This entry tracks the search for the share of Se replaced by S that brings the lattice parameter a of BiSbTeSe2 (single layer) to 4.068 Å, within 0.003 Å, using SevenNet-l3i5+D3(BJ) calculations in SevenNet. Keep in mind that results exist only at 0, 12.5, 50, 75 and 100 %.

The first run, at 12.5 %, gives 4.120 Å. This is too high. A single run can't tell us which way to move, so the next run is at 75 %, giving 4.080 Å. Going by a straight line through the last two runs, the target should be at about 94 %. Running at the nearest setting, 100 %, gives 4.067 Å. This is close enough to the target of 4.068 Å, and the search ends after three runs.